**TiMoN2 (P-6m2): thickness of a film with (11-20) faces required for a target surface energy**

For TiMoN2 (P-6m2), the thickness of a film with (11-20) faces giving a surface energy of 2.54 J/m² within 0.01 J/m² is located with PBE calculations in Quantum ESPRESSO. Runs exist for 4.3, 5.7, 7.2 and 8.6 Å and for no other setting.

We start at 5.7 Å, which gives 2.58 J/m². This exceeds the target, and a single point does not show which way to move. A run at 4.3 Å gives 2.62 J/m².

Wrong direction, so we turn to 8.6 Å, on the other side, which gives 2.54 J/m². The result matches the target of 2.54 J/m² within tolerance, and no further runs are needed.

The following table collects all runs from the preceding description, in the order in which they were made.

| thickness (Å) | surface energy (J/m²) |
|---|---|
| 5.7 | 2.58 |
| 4.3 | 2.62 |
| 8.6 | 2.54 |